The target is a minimum direct gap of 0.767 eV, within 0.090 eV, and the candidates are 11 crystals of space group Pmc2_1. Calculations with PBE in VASP are run for one of them at a time. Earlier calculations give the volume per atom of each candidate, as listed below.

<table>
<tr><th>candidate</th><th>volume per atom (Å³)</th></tr>
<tr><td>VGaO4</td><td>11.47</td></tr>
<tr><td>MgHf2ZnO6</td><td>11.46</td></tr>
<tr><td>MgZnSe2</td><td>25.29</td></tr>
<tr><td>BiSbS3</td><td>26.50</td></tr>
<tr><td>MgZnO2</td><td>12.27</td></tr>
<tr><td>YNbO4</td><td>12.48</td></tr>
<tr><td>TiWO5</td><td>16.58</td></tr>
<tr><td>MgZnSn2O6</td><td>11.43</td></tr>
<tr><td>ZnCdSe2</td><td>26.57</td></tr>
<tr><td>Cu2ICl</td><td>23.95</td></tr>
<tr><td>NbGaO4</td><td>12.70</td></tr>
</table>

For crystals of space group Pmc2_1, earlier results suggest that where the volume per atom is larger, the minimum direct gap is mostly smaller. That points us toward the next candidate.

Our first choice is VGaO4. The result is 1.436 eV. That is too high, so we turn to a crystal with a larger volume per atom: TiWO5, whose volume per atom is 16.58 Å³. It gives 2.304 eV. With TiWO5, the value went the wrong way despite the rule of thumb. Evidently the volume per atom is not the only factor, and the search goes on. Since the value is too high, we pick a candidate with a larger volume per atom. That is ZnCdSe2, at 26.57 Å³, which yields 0.737 eV. This crystal satisfies the requirement, and we can stop after three runs.